# A search of films that contain oxygen for a specified minimum direct gap

Which of 13 films that contain oxygen has a minimum direct gap of 4.016 eV, within 0.100 eV? We calculated the minimum direct gap with PBEsol in VASP 6.6.1, one candidate at a time. As a starting point, the table below lists the mean nearest-neighbour distance of each candidate as obtained in earlier calculations.

```
candidate         crystal structure                     film  mean nearest-neighbour distance (Å)
SiO2(0001)                   P3_221                    7.3 Å                                1.589
SnO2(001)                     Fd-3m                    4.5 Å                                2.049
Cd5S3O2(110)                      –   10 Å, O at the surface                                2.318
Ta3In3Se4O8(001)                  –   8 Å, Se at the surface                                2.078
Sr3Cd2O5(001)                     –  13 Å, Cd at the surface                                2.409
AlInO3(11-20)                   R3c                   10.3 Å                                1.913
NaClO4(001)                    Cmcm                    3.6 Å                                1.628
LiNbO3(0001)                    R-3                    4.7 Å                                1.899
La2SO6(001)                    C2/c                   11.9 Å                                1.848
MgTa2O6(001)               P4_2/mnm                   18.4 Å                                1.940
AlGaO3(11-20)                   R-3                    9.8 Å                                1.853
TaBO4(110)                 I4_1/amd                    6.6 Å                                1.577
Si5S2O8(001)                      –    9 Å, S at the surface                                1.662
```

The choice of candidates was guided by earlier results for films that contain oxygen, in which a larger mean nearest-neighbour distance mostly goes with a smaller minimum direct gap.

The first candidate, NaClO4(001), gives a minimum direct gap of 5.907 eV. The value lies above the target. The next candidate, AlInO3(11-20), has a larger mean nearest-neighbour distance of 1.913 Å and gives 1.829 eV. Linear estimation from the two most recent results points to a mean nearest-neighbour distance of about 1.760 Å. Among the remaining crystals, La2SO6(001), with 1.848 Å, is closest and gave 4.101 eV. This agrees with the target of 4.016 eV within the tolerance, so this crystal is the one sought, identified after three runs.